Among 13 crystals that contain nickel, a crystal is sought whose net spin moment per atom equals 1.17 μB to within 0.06 μB. Candidates are calculated one after the other with MS2 in VASP. Prior to these calculations, all structures were relaxed with PBE.

Values of the density of states near the Fermi level, known from earlier calculations, are tabulated below for all candidates.

| candidate | DOS within 0.2 eV of the Fermi level (states/eV per atom) |
|---|---|
| AlCo2Ni (P-6m2) | 0.7 |
| NiAg (R-3m) | 0.6 |
| CrFeNi3Pt3 (P-4m2) | 0.8 |
| FeNi (P4mm) | 0.7 |
| FeNi (CsCl type) | 1.1 |
| CoNi2PtB2 (Fmm2) | 0.6 |
| MnInNiSn (F-43m) | 0.4 |
| CoNiRu2Si4 (Pm) | 0.2 |
| Fe2Ni5Pt (Pmmm) | 0.6 |
| MnNiGeSn (F-43m) | 0.6 |
| FeNi3Pt (I4mm) | 0.8 |
| Al2CoNi (P4/mmm) | 0.3 |
| FeNi (R-3m) | 0.9 |

The choice is guided by earlier results for crystals that contain nickel, in which those with a higher density of states near the Fermi level mostly also have a larger net spin moment per atom. The search begins with MnInNiSn, which gives 1.02 μB. This is too low, so a crystal with a higher density of states near the Fermi level is taken next: NiAg, whose density of states near the Fermi level is 0.6 states/eV per atom. It gives 0.48 μB. Contrary to expectation from the rule of thumb, the result for NiAg moved away from the target. The density of states near the Fermi level is thus only a partial guide, and the search goes on. As the value falls short of the target, the next candidate is chosen with a higher density of states near the Fermi level. This is FeNi (R-3m) (0.9 states/eV per atom), which yields 1.72 μB. With the value too high, AlCo2Ni is chosen next for its lower density of states near the Fermi level of 0.7 states/eV per atom. Its result is 0.92 μB. Since the value is too low, a candidate with a higher density of states near the Fermi level follows, namely CrFeNi3Pt3 with 0.8 states/eV per atom. The calculation gives 1.15 μB. This identifies the crystal sought, after five runs.